Among 8 crystals that contain antimony, one with a density of 6.05 g/cm³, within 0.10 g/cm³, is sought. The density is calculated for one candidate at a time at the AM05 level with SIESTA. The candidates are listed below together with their known mean atomic masses.

| candidate | mean atomic mass (u) |
|---|---|
| Ga3InSb2As2 (P3m1) | 90 |
| TiNiSb (half-Heusler) | 76 |
| TiRuSb (half-Heusler) | 90 |
| BSb (wurtzite) | 66 |
| AlSb (wurtzite) | 74 |
| BiSb (wurtzite) | 165 |
| Al6GaSbAs6 (Cm) | 57 |
| AlB6Sb3N4 (Cm) | 37 |

The choice of candidates is guided by earlier results for crystals that contain antimony, in which those with a higher mean atomic mass mostly show a higher density.

AlB6Sb3N4 is calculated first and gives 5.02 g/cm³. A higher mean atomic mass is sought next because the value is too low, and BSb, with a mean atomic mass of 66 u, gives 6.06 g/cm³. This crystal is therefore the one sought, and the search was ended after two runs.